## Search among crystals of space group F-43m that contain nitrogen for a chosen band gap

Among 8 crystals of space group F-43m that contain nitrogen, one is sought whose band gap lies within 0.080 eV of 0.795 eV. Candidates are calculated one after the other, using PBE in GPAW 26.7.0. The table lists the volume per atom of each candidate, taken from earlier calculations.

```
candidate,volume per atom (Å³)
Ge5SnN8,10.8
TiSi4GeN8,9.2
ZrSi4GeN8,9.7
HfSi4GeN8,9.7
SiGe5N8,10.0
Zr5SiN8,12.8
YFeNi4N8,10.1
Si4GePbN8,9.8
```

Among crystals of space group F-43m that contain nitrogen, those with a larger volume per atom mostly have a smaller band gap. The search uses this as a guide.

Starting with Si4GePbN8 gives 1.785 eV.

Above the target. The search turns to Ge5SnN8, whose volume per atom is 10.8 Å³, a larger value. Its result is 1.378 eV.

The result is above the target. The next candidate should have a larger volume per atom. Zr5SiN8, at 12.8 Å³, gives 0.741 eV.

The search ends with this crystal, after three runs. Its result is within the tolerance.